Calculations with PBEsol, performed in SIESTA 5.4.2, are used to determine the strain along [110] under uniaxial stress at which AlCu (P4/mmm) attains a minimum optical phonon frequency of 235.83 cm⁻¹, to within 1.00 cm⁻¹. The set of settings at which calculations were possible is limited to -2.25, -1.5, -0.75 and 0 %.

The first calculation, at 0 %, gives 239.30 cm⁻¹. A value that is too high at an extreme setting leaves only one direction open. Accordingly, -1.5 % was examined next, and it gave 230.00 cm⁻¹. Drawing a straight line through the two most recent results suggests about -0.56 %. The run is therefore made at -0.75 %, the nearest available setting, and yields 233.45 cm⁻¹. The search ends without a suitable setting. Although 235.83 cm⁻¹ lies between the results for -0.75 % and 0 %, which are adjacent among the available settings, both fall outside the tolerance. Of these, -0.75 % comes closest, giving 233.45 cm⁻¹, and a straight line between the two results would reach the target near -0.44 %.